This section determines, by GFN1-xTB calculations in tblite 0.8.0, the shear strain between [0001] and [1-100] for which the band gap of SiC (R3m) is 2.080 eV, within 0.009 eV. The structures used here had been relaxed previously with a separate method, PBEsol. No settings other than 0, +1.12, +2.25 and +3.38 % are accessible to calculation.

The initial run is made at 0 % and gives 2.107 eV. At the limit of the range the value obtained was higher than required. The search therefore moves inward to +2.25 %, for which the calculation gives 2.016 eV. A straight line through the last two runs reaches the target at about +0.7 %. The nearest available setting, +1.12 %, gives 2.064 eV. The search ended without a matching setting. The results for 0 % and +1.12 %, adjacent among the available settings, bracket the target of 2.080 eV, yet both lie outside the tolerance. The nearest result, 2.064 eV, belongs to +1.12 %, and a straight line between the two results reaches the target at approximately +0.7 %.